How the volume per atom of TiCu (WC type) depends on strain along [0001] under uniaxial stress: status of the search

For TiCu (WC type), I want to know at which strain along [0001] under uniaxial stress the volume per atom equals 14.508 Å³ to within 0.005 Å³. I run GPAW 26.7.0 with PBE at a series of settings to find out. Runs are possible only at -2.4, -1.6, -0.8 and 0 %, so the answer has to come from these settings.

My first calculation was at 0 %. The result is 14.552 Å³.

The value so far was too high. Since stretching a crystal usually gives it more volume, I moved to -1.6 %, on the side this points to, and obtained 14.476 Å³.

On a linear estimate through the last two runs, the target lies at about -0.93 %. I used -0.8 %, the nearest available, and obtained 14.511 Å³.

This is within the tolerance, so I stopped the search after three runs.